In this section, the biaxial strain in the (001) plane was sought at which the density of Al5GaAs3P3 (Cm) reached 3.37 g/cm³ to within 0.01 g/cm³. The runs were made with GFN1-xTB in tblite. No settings other than -1, 0, +1 and +2 % could be used for the runs.

The value obtained in the first run, at +2 %, was 3.27 g/cm³. The value obtained so far was too low. Since stretching a crystal usually lowers its density, the next run used 0 %, which gave 3.33 g/cm³. The last two runs, joined by a straight line, pointed to about -1.3 %. The next run was therefore made at -1 %, the nearest setting available, and gave 3.37 g/cm³. This lay within the tolerance of the target, and the search ended there after three runs.